This section determines the strain along [001] under uniaxial stress at which the volume per atom of NaMgVO4 (Cmcm) reaches 11.954 Å³, within 0.010 Å³. The answer is obtained from PET-OMAD-S calculations in UPET 0.3.1. The available runs are restricted to the settings -1, 0, +1 and +2 %.

The initial run is made at 0 % and gives 11.892 Å³.

The last value was too low. Because stretching a crystal usually gives it more volume, the search continued at +1 %, where the value is 11.960 Å³.

This lies within the tolerance, and the search is complete after two runs.

From interpolation between the runs, exactly 11.954 Å³ corresponds to a setting of about +0.91 %.